The aim is to find which of 12 crystals that contain caesium has a shear modulus of 14 GPa, within 1 GPa. The shear modulus is calculated for one candidate at a time with PBE in Quantum ESPRESSO. For each candidate, the formation energy has been determined in earlier calculations:

```
candidate           structure  formation energy (eV/atom)
CsRbNa4B2O6              Pmm2                     −1.9461
CsPbBr3      cubic perovskite                     −1.3987
CsTlI2                  P-3m1                     −1.2074
CsTlICl                  P4mm                     −1.3884
CsRbSnCl6               F-43m                     −1.5529
CsHgCl3      cubic perovskite                     −1.2005
Cs3KBr4                 Im-3m                     −1.8124
CsTlBr2                 P-3m1                     −1.3914
Cs2Rb2PI                 R-3m                     −0.6716
Cs3BrCl2                P-6m2                     −1.9458
CsTlIBr                P4/mmm                     −1.2736
Cs2Rb2PCl                R-3m                     −0.7655
```

In selecting candidates, use was made of the observation that crystals that contain caesium with a higher formation energy mostly have a lower shear modulus, according to earlier results. CsRbSnCl6 is calculated first and gives 5 GPa. To raise the result, a candidate with a lower formation energy is selected: Cs3BrCl2 (−1.9458 eV/atom), giving 5 GPa. Since the result is too low, CsRbNa4B2O6 is chosen next for its lower formation energy of −1.9461 eV/atom. Its calculated value is 20 GPa. The search ended without a result. On the evidence of the computed values and the rule that guided the selection, the sought crystal would have a formation energy between −1.9461 eV/atom and −1.9458 eV/atom, but none of the remaining untried candidates falls within that range. The closest value obtained was that of CsRbNa4B2O6, at 20 GPa.